Here the biaxial strain in the (010) plane is varied until the calculated volume per atom of TaNb3O8 (Pmmm) lies within 0.03 Å³ of 11.80 Å³. All runs use PBE in VASP. The available settings are -1, 0, +1 and +2 %, and runs at any other setting are not possible.

A first calculation at 0 % yields 11.98 Å³.
It is known that stretching a crystal usually gives it more volume. With the value so far too high, the workflow continues on the side this indicates and calculates -1 %, which yields 11.79 Å³.
With this, the target of 11.80 Å³ is met within the tolerance, and no further runs are needed.